### Finding a crystal with a chosen elastic constant C11 among crystals that contain calcium

There are 8 crystals that contain calcium to choose from. The target is an elastic constant C11 of 60.40 GPa, with a tolerance of 10.00 GPa. The candidates are calculated one after another with PW91 in SIESTA 5.4.2. Earlier calculations give the volume per atom for every candidate. We collect them in the following table.

\begin{tabular}{lr}
\hline
candidate & volume per atom (Å³) \\
\hline
Ca3GeN (Pm-3m) & 22.36 \\
CaGa2Se4 (I-4) & 27.22 \\
Ca3GeP (Pm-3m) & 31.11 \\
KCaI3 (P4/mbm) & 44.71 \\
BaCaTi2O6 (P4mm) & 12.62 \\
CsCaF3 (cubic perovskite) & 19.03 \\
Ca3GeAs (Pm-3m) & 33.02 \\
CaTiO3 (cubic perovskite) & 11.68 \\
\hline
\end{tabular}

The choice of candidate follows earlier results. For crystals that contain calcium, the elastic constant C11 mostly falls as the volume per atom rises.

I started with Ca3GeN. The calculation gives 102.86 GPa.

This result is too high. So the next candidate should have a larger volume per atom. I chose CaGa2Se4, with a volume per atom of 27.22 Å³. It gives 64.41 GPa.

This crystal meets the target. No further candidates need to be checked.